The aim was to find which of 12 crystals that contain silver had a density of 4.6 g/cm³, within 0.3 g/cm³. The density was calculated for one candidate at a time with PET-OMAD-S in UPET 0.3.1. The following table lists the mean atomic mass of each candidate, which was known before any calculation.

| candidate | mean atomic mass (u) |
|---|---|
| AlAg2Ir2As (P4mm) | 117.0 |
| NbAg3Se4 (Imm2) | 91.6 |
| In4AgAu2Sn3 (Amm2) | 131.7 |
| Sr2AgCBr (P4/mmm) | 75.0 |
| Ag3PtSn4 (P2/m) | 124.2 |
| CoCuAgSn (Pmmm) | 87.3 |
| CuAg11Sn4 (Fmm2) | 107.8 |
| AgAuHgSiS4 (I-4) | 82.7 |
| Ag6SbPS6 (R3) | 70.9 |
| TaInAg2O5 (P4mm) | 65.7 |
| ZnAgPt6 (P4/mmm) | 168.0 |
| AlAgSeS (I2_12_12_1) | 61.5 |

The choice of the next candidate was guided by earlier results for crystals that contain silver: in these, a higher mean atomic mass was mostly found together with a higher density.

Sr2AgCBr was taken as the first candidate. Its density was 5.1 g/cm³. The value exceeded the target, so the search moved to a lower mean atomic mass, taking Ag6SbPS6 (70.9 u). It gave 5.7 g/cm³. The result for Ag6SbPS6 moved away from the target, against the rule of thumb, so the mean atomic mass was not all that mattered. The search continued. To bring the value down, a lower mean atomic mass was needed. AlAgSeS, with a mean atomic mass of 61.5 u, came next and gave 4.6 g/cm³. This crystal met the target of 4.6 g/cm³ and was therefore the one sought.